**Screening crystals that contain copper for a given longitudinal speed of sound**

Among 12 crystals that contain copper, a crystal is sought whose longitudinal speed of sound is 3.6 km/s ± 0.1 km/s. Candidates are calculated one by one with PBEsol in VASP.

The volume per atom of each candidate is known from earlier calculations and is listed below.

| candidate | structure | volume per atom (Å³) |
|---|---|---|
| CuAg2Se2C3SN3 | Cm | 21.468 |
| ScGaCu2O4 | C2/m | 11.816 |
| CuPbO2 | P4/mmm | 13.459 |
| GaCuHg2Te4 | I-4 | 30.408 |
| CuAg2Se3C3N3 | Cm | 22.538 |
| In2Cu2SeS3 | C2 | 21.565 |
| CuAgRu | P3m1 | 13.837 |
| Zn2InCuS4 | I-42m | 19.996 |
| YCu5 | P6/mmm | 14.319 |
| CuSe | zinc blende | 19.753 |
| ZrInCu2 | Heusler | 15.974 |
| CuRh | P4/mmm | 12.613 |

The choice is guided by earlier results for crystals that contain copper, in which a larger volume per atom was mostly accompanied by a lower longitudinal speed of sound.

1. Calculation begins with CuAgRu, which gives 5.0 km/s.
2. Too high. Next: CuAg2Se3C3N3, with a larger volume per atom (22.538 Å³). Result: 3.6 km/s.

This is the crystal sought. The search is complete after two runs.